Tuning the Fermi velocity of PtTeS (P3m1) by pressure

For PtTeS (P3m1), the pressure is sought that gives a Fermi velocity of 4.87 ×10⁵ m/s to within 0.01 ×10⁵ m/s. Each setting is evaluated with PBE+D3(BJ) in GPAW. Runs can be carried out at 0, 0.5, 1 and 1.5 GPa, and at no other settings.

A first calculation is made at 0.5 GPa and gives 4.91 ×10⁵ m/s. Because the value exceeds the target and one run gives no direction, the next calculation is made at 0 GPa, with the result 4.87 ×10⁵ m/s. That value is acceptable, and the search is complete.